**WSeS (single layer): dependence of the mean nearest-neighbour distance on biaxial strain in its plane**

Target: a mean nearest-neighbour distance of 2.460 Å (tolerance 0.003 Å) for WSeS (single layer), adjusted through the biaxial strain in its plane. Method: Stillinger-Weber, LAMMPS. Within this data set, the setting takes the values -1, 0, +1 and +2 % only.

The first run, at 0 %, gives 2.441 Å. The value obtained so far is too low, and stretching a crystal usually moves its atoms apart. The search therefore moved to +2 %, where the result is 2.468 Å.

A straight line through the last two runs reaches the target at about +1.4 %. The nearest available setting is +1 %, which gives 2.455 Å. The results at the neighbouring settings +1 % and +2 % enclose the target of 2.460 Å, and both miss it by more than the tolerance. The closest value, 2.455 Å, belongs to +1 %. Linear interpolation places the target near +1.4 %.